**Which biaxial strain in the (001) plane brings the mean nearest-neighbour distance of GeSn3O8 (Pmmm) to its target value**

We have been determining, by calculation with PET-OMat-S in UPET, which biaxial strain in the (001) plane gives GeSn3O8 (Pmmm) a mean nearest-neighbour distance of 2.001 Å to within 0.001 Å. Only the settings -1.5, -1, -0.5 and 0 % were available for runs, and no values between them have been computed.

The first run, at 0 %, gave 2.024 Å. The value obtained so far was too high, and since stretching a crystal usually moves its atoms apart, the search moved to -0.5 %, which gave 2.016 Å. The last two runs, joined by a straight line, point to about -1.44 %. At -1.5 %, the nearest setting we could use, the calculation gave 2.001 Å. Since this is within the tolerance, the search was complete.

To close this part of the report, the table below sets out each run in the order in which it was made.

```
strain (%)  mean nearest-neighbour distance (Å)
0                                         2.024
-0.5                                      2.016
-1.5                                      2.001
```